The search covers 13 crystals of space group Imm2 that contain nitrogen, with a target density of states near the Fermi level of 0.16 states/eV per atom and a tolerance of 0.01 states/eV per atom. Calculations are made with PBEsol in VASP 6.6.1, one candidate at a time. The table below lists the volume per atom of every candidate, as obtained in earlier calculations.

| candidate | volume per atom (Å³) |
|---|---|
| HfTiCrN3 | 9.8 |
| Al2Ga3Sb3N2 | 20.1 |
| HfTiWN3 | 10.2 |
| HfTiMoN3 | 10.2 |
| Ti2Mo2CN3 | 9.8 |
| Ti2WCN2 | 9.7 |
| ZrTiNbN3 | 10.6 |
| HfTaWN3 | 10.7 |
| NbCrMoN3 | 9.7 |
| HfNbVN3 | 10.3 |
| CrMo2CN2 | 9.6 |
| VWN2 | 9.3 |
| GaIn2SbN2 | 18.8 |

Among crystals of space group Imm2 that contain nitrogen, a larger volume per atom has mostly been found together with a lower density of states near the Fermi level in earlier calculations, and the search is guided accordingly.

The search starts with NbCrMoN3, for which 0.46 states/eV per atom is obtained. This is too high, so a crystal with a larger volume per atom is taken next: GaIn2SbN2, with 18.8 Å³. It gives 0.16 states/eV per atom. The crystal sought is thus identified after two runs.